Looking through crystals that contain niobium for a given formation energy

Using WC in SIESTA, we calculate the formation energy of 15 crystals that contain niobium one at a time until one comes to -0.63 eV/atom, within 0.10 eV/atom.

Each candidate comes with a known mean atomic mass, as listed below.

| candidate | structure | mean atomic mass (u) |
|---|---|---|
| NbFeSb | half-Heusler | 90.17 |
| NbWSi | P-62m | 101.61 |
| K2TaNbO6 | P4/mmm | 44.80 |
| TiNbMoSi6 | P2 | 45.03 |
| HfNb3N4 | Pm-3m | 64.15 |
| NbCrSi | P-62m | 57.66 |
| Ta2NbC3 | P-3m1 | 81.81 |
| NbSb2 | C2/m | 112.14 |
| NbMo4 | Fmmm | 95.34 |
| Ta2NbGe3 | P-3m1 | 112.12 |
| NbSiGeC | R3m | 51.41 |
| ZrNb2MoN4 | P2/m | 53.63 |
| NbVO4 | Cmmm | 34.64 |
| NbPO5 | P4/nmm | 29.12 |
| Ta4Nb2AsPC4 | Cm | 88.63 |

Earlier results for crystals that contain niobium show that those with a higher mean atomic mass mostly have a higher formation energy, and we use this to guide the choice. For the first candidate, NbVO4, the calculation gives -2.64 eV/atom. Too low, so we move to a higher mean atomic mass and try NbFeSb (90.17 u). Its result is -0.32 eV/atom. A linear estimate from the last two results places the target near a mean atomic mass of 82.75 u. The closest remaining candidate is Ta2NbC3, at 81.81 u, which gives -0.72 eV/atom. The value agrees with the target within the tolerance, and the search is complete after three runs.